Search among 9 crystals that contain lithium for a shear modulus of 23.5 GPa, tolerance 2.0 GPa. Method: LDA in ABINIT, one candidate per run. The table lists the volume per atom for each candidate, from earlier calculations.

| candidate | volume per atom (Å³) |
|---|---|
| LiF (rock salt) | 7.44 |
| LiZnN (half-Heusler) | 9.12 |
| LiBeSb (P4/nmm) | 16.89 |
| LiAgS (half-Heusler) | 16.44 |
| LiH (rock salt) | 7.47 |
| LiCdBi (half-Heusler) | 25.15 |
| NaLi2As (Heusler) | 15.37 |
| LiZnP (half-Heusler) | 14.61 |
| LiZnAs (half-Heusler) | 16.21 |

Earlier results for crystals that contain lithium show that a larger volume per atom mostly goes with a lower shear modulus. This guides the choice. We start with LiZnAs. Result: 48.0 GPa. Too high. Next is a crystal with a larger volume per atom: LiCdBi, at 25.15 Å³. It gives 18.6 GPa. Too low. Next is a crystal with a smaller volume per atom: LiBeSb, at 16.89 Å³. It gives 24.5 GPa. That matches the target of 23.5 GPa. This is the crystal sought.